# Tuning the Poisson's ratio of BN (zinc blende) by share of B replaced by In

The share of B replaced by In at which the Poisson's ratio of BN (zinc blende) equals 0.273 within 0.004 is sought. Calculations are carried out with PBEsol in VASP 6.6.1. Calculations can be performed only at 0, 25, 50, 75 and 100 %.

A first calculation at 75 % yields 0.300. As the value exceeds the target and the direction of change is not yet known, a further run at 25 % is carried out. It yields 0.270. With this result inside the tolerance, the search is complete after two runs.